We look for the pressure that brings the volume per atom of SiGePbC (R3m) to 15.7 Å³, with a tolerance of 0.1 Å³, using SevenNet-l3i5 calculations in SevenNet. The runs are restricted to 0, 4, 8 and 16 GPa, and no other settings can be used.

At 0 GPa, the first calculation gives 18.6 Å³. Our value is too high. It is known that pressure lowers the volume per atom, so the search continues with 4 GPa. This gives 17.7 Å³. From a straight line through the two most recent points, the target lies near 12.9 GPa. At 16 GPa, the nearest available setting, the result is 15.7 Å³. With 15.7 Å³ at 16 GPa, the target is met, after three runs in all.